# A target effective hole mass among crystals of space group Cm that contain sulfur

Which of 9 crystals of space group Cm that contain sulfur has an effective hole mass of 0.29 mₑ, within 0.02 mₑ? We calculate the effective hole mass for one candidate at a time with PBE in SIESTA. The band gap of every candidate is already known from earlier calculations. The table below collects these values.

```
candidate   band gap (eV)
Pb3TeSeS            0.574
Zn3HgS4             1.252
Zn3Cd2SeS4          1.391
Cd3HgS4             0.793
Zn4SeS3             1.847
Zn4CdSeS4           1.584
Mg2SeS              2.807
Cd10Te8SeS          0.373
Pt2Sn2SeS7          0.725
```

For crystals of space group Cm that contain sulfur, a larger band gap has mostly gone along with a larger effective hole mass in earlier results. That trend guides which candidate to try.

1. We begin with Pb3TeSeS, whose effective hole mass comes out as 0.21 mₑ.
2. With the result below the target, we try Cd3HgS4, whose band gap of 0.793 eV is larger. Its result is 0.28 mₑ.

With 0.28 mₑ, Cd3HgS4 reaches the target of 0.29 mₑ, after two runs.